At which share of N replaced by C does the density of ZrN (NiAs type) reach 7.212 g/cm³, within 0.030 g/cm³? Calculations with PBEsol in GPAW answer this. We are restricted to the settings 0, 33.3, 66.7, 83.3 and 100 %, since these are the only ones for which calculations can be run.

The search starts at 100 %, where the calculation gives 6.768 g/cm³. Because the opening run used a setting at the end of the range and fell short, every remaining candidate lies on a single side of it. We take 83.3 % next and obtain 6.870 g/cm³. Drawing a straight line through the last two results, we expect the target at about 27 %. The closest setting we can use is 33.3 %. It gives 7.205 g/cm³. At 33.3 % we obtain 7.205 g/cm³, which meets the target of 7.212 g/cm³. The search took three runs.